We search 8 crystals that contain bromine for a density of 2.80 g/cm³, within 0.10 g/cm³, calculating one candidate after another with PBEsol as implemented in VASP. We already know the mean atomic mass of each candidate, collected in the table below.

```json
[
  {"candidate": "CoBr (P6/mmm)", "mean atomic mass (u)": 69.42},
  {"candidate": "Na2AgBr3 (P-3m1)", "mean atomic mass (u)": 65.59},
  {"candidate": "CrBr2 (C2/m)", "mean atomic mass (u)": 70.60},
  {"candidate": "KAg4Br (I4/mcm)", "mean atomic mass (u)": 91.75},
  {"candidate": "KBr (P6_3mc)", "mean atomic mass (u)": 59.50},
  {"candidate": "BiBrO (P4/nmm)", "mean atomic mass (u)": 101.63},
  {"candidate": "RbBr (rock salt)", "mean atomic mass (u)": 82.69},
  {"candidate": "KMgBr3 (cubic perovskite)", "mean atomic mass (u)": 60.62}
]
```

Among crystals that contain bromine, earlier results indicate that the mean atomic mass and the density tend to rise together. This is used to guide the choice.

The first candidate is KAg4Br, with a density of 4.81 g/cm³. That is too high, so we turn to a crystal with a lower mean atomic mass: CrBr2, whose mean atomic mass is 70.60 u. It gives 4.32 g/cm³. Too high, so a lower mean atomic mass is called for. The next choice is KBr (P6_3mc), at 59.50 u, and it yields 2.33 g/cm³. From a linear estimate based on the last two results, the target lies at a mean atomic mass of about 62.12 u. Among those left, KMgBr3 is nearest (60.62 u) and gives 3.44 g/cm³. The search ended without a match. Going by the results so far and the rule that guided the search, the wanted crystal should have a mean atomic mass between 59.50 u and 60.62 u, but none of the untried candidates falls in that range. The closest result was that of KBr (P6_3mc), at 2.33 g/cm³.